## Search among crystals of space group R-3 for a given formation energy

Which of 12 crystals of space group R-3 has a formation energy of -2.6266 eV/atom, within 0.1000 eV/atom? The formation energy is calculated with MACE-MPA-0+D3(BJ) in MACE, one candidate at a time. Candidates and their mean atomic masses, known in advance:

```
candidate	mean atomic mass (u)
LiNbO3	30
LuSbO3	69
Ba2LaTaO6	69
Sc2AlGaO6	28
Ga2O3	37
Sc2O3	28
LiTaO3	47
GeSbTe3	115
NaTaO3	50
GePTe3	97
BiI3	147
KTaO3	54
```

Earlier results for crystals of space group R-3 show that those with a higher mean atomic mass mostly have a higher formation energy. This trend, which holds for crystals of space group R-3, was used to guide the choice. First run, Sc2AlGaO6: formation energy -3.1251 eV/atom. To raise the value, Ga2O3 is calculated (mean atomic mass 37 u, higher): -2.0125 eV/atom. Linear estimate: mean atomic mass about 32 u. The closest remaining candidate is LiNbO3, at 30 u. Result: -2.6501 eV/atom. This result meets the target of -2.6266 eV/atom, so the crystal sought has been found, after three runs.